Screening films that contain aluminium for a target electron affinity

In this exercise, we search 10 films that contain aluminium for one with an electron affinity of 3.93 eV, to within 0.07 eV. Each candidate is calculated separately with HSE06 in VASP 6.6.1. The structures used here come from an earlier relaxation with PBEsol.

The table below lists the band gap for each candidate, taken from earlier calculations.

| candidate | crystal structure | film | band gap (eV) |
|---|---|---|---|
| AlBN2(010) | Pmc2_1 | 20.1 Å | 3.13 |
| AlGaSbP(11-20) | P3m1 | 12.3 Å | 1.39 |
| Al2GaAs3(100) | Imm2 | 6.0 Å | 0.85 |
| GaAlAs2(11-20) | P3m1 | 6.0 Å | 1.48 |
| AlN(11-20) | wurtzite | 9.3 Å | 4.24 |
| Al5InP6(010) | Cm | 11.7 Å | 1.91 |
| Al3InBi3As(010) | Cm | 4.4 Å | 1.80 |
| AlInAs2(11-20) | R3m | 8.3 Å | 1.79 |
| AlGaSbAs(11-20) | P3m1 | 8.4 Å | 1.79 |
| YAlN2(11-20) | R-3m | 9.6 Å | 2.43 |

For films that contain aluminium, a larger band gap mostly goes with a smaller electron affinity, according to earlier results. This helps us decide which candidate to try.

We start with Al2GaAs3(100). Its electron affinity is 4.84 eV.

That is too high, so the next candidate should have a larger band gap: Al3InBi3As(010), with 1.80 eV. It gives 3.32 eV.

From a linear estimate based on the last two runs, the target should lie at a band gap near 1.42 eV. The closest candidate left is AlGaSbP(11-20), with 1.39 eV. Its result is 3.71 eV.

The search ends here without a hit. The rule that guided it, combined with what we computed, points to a band gap somewhere from 0.85 eV to 1.39 eV. There is no untried candidate in that interval, so we stop. For the record, the closest result was the one for AlGaSbP(11-20), at 3.71 eV.